Which of 12 crystals of space group R3m has a bulk modulus of 186.9 GPa, within 7.0 GPa? I calculate the bulk modulus with MACE-MPA-0+D3(BJ) in MACE, one candidate at a time.

From earlier calculations I already know the formation energy of every candidate:

\begin{tabular}{lr}
\hline
candidate & formation energy (eV/atom) \\
\hline
YSc2Al2N5 & -1.6383 \\
SbAsTe2Se & -0.1321 \\
Y2Al2InN5 & -1.0654 \\
Mg4Zn3O7 & -2.3332 \\
GaInSb2 & -0.0617 \\
LiBrO3 & -0.7917 \\
In5SbAs2P2 & -0.1277 \\
InCdSbS & -0.3156 \\
ZnAl4As4Se & -0.4715 \\
ZnHgS2 & -0.5034 \\
Ti2Pt2SiGe & -0.8867 \\
Hf2BrN2Cl & -2.0104 \\
\hline
\end{tabular}

In earlier results for crystals of space group R3m, the formation energy and the bulk modulus mostly move in opposite directions: a higher formation energy usually means a lower bulk modulus. I let this guide the search.

Starting with ZnHgS2, I find 65.2 GPa. I need a higher value, so I go to a crystal with a lower formation energy. For YSc2Al2N5, with -1.6383 eV/atom, I get 210.7 GPa. I need a lower value, so I go to a crystal with a higher formation energy. For Y2Al2InN5, with -1.0654 eV/atom, I get 191.1 GPa. So this crystal is the one I wanted, and I stop here.